Strain along [001] under uniaxial stress required for a target volume per atom in MgO (rock salt)

The aim is to find the strain along [001] under uniaxial stress at which MgO (rock salt) has a volume per atom of 9.18 Å³, to within 0.01 Å³. Calculations were performed with r2SCAN using VASP. Calculations are available only at the following settings: -2, -1, 0, +1 and +2 %.

A first calculation at +1 % gives 9.28 Å³. As stretching a crystal usually gives it more volume, and the value obtained so far was too high, the search continued with 0 %. The result was 9.23 Å³.

A straight line through the last two runs reaches the target at about −1.0 %. The nearest available setting is −1 %, which gives 9.18 Å³. With this result the target of 9.18 Å³ is met within the tolerance, and the search ends.